A crystal of specified volume per atom from crystals of three elements

The 10 crystals of three elements are searched for a volume per atom of 9.177 Å³, within 0.800 Å³, by calculating one candidate at a time with PET-OMAD-S+D3(BJ) in UPET 0.3.1. Each candidate's mean atomic mass is known beforehand and listed below.

```
candidate         mean atomic mass (u)
TiSiO4 (Imm2)                       23
ZnGeN2 (R-3m)                       42
SiSeS (P3m1)                        46
Cd6SeS5 (P-4m2)                     76
In7Sb2As5 (R3m)                    102
Be4Te3Se (P-43m)                    62
H3C4N (P-1)                          8
W2SeS3 (Pmn2_1)                     90
Cd2TeSe (R3m)                      108
ZrTiO4 (P-4m2)                      34
```

In earlier results for crystals of three elements, the volume per atom is mostly larger where the mean atomic mass is higher. Candidates are chosen accordingly. For ZrTiO4, the first candidate, the volume per atom is 10.171 Å³. The result is too high, so TiSiO4 follows, with a lower mean atomic mass of 23 u. It yields 20.575 Å³. TiSiO4 moved the result away from the target, so the mean atomic mass is not the only factor. The search continues. Since the value is too high, the search moves to a lower mean atomic mass: H3C4N (8 u), giving 9.701 Å³. This crystal meets the target 9.177 Å³ within the tolerance and ends the search after three runs.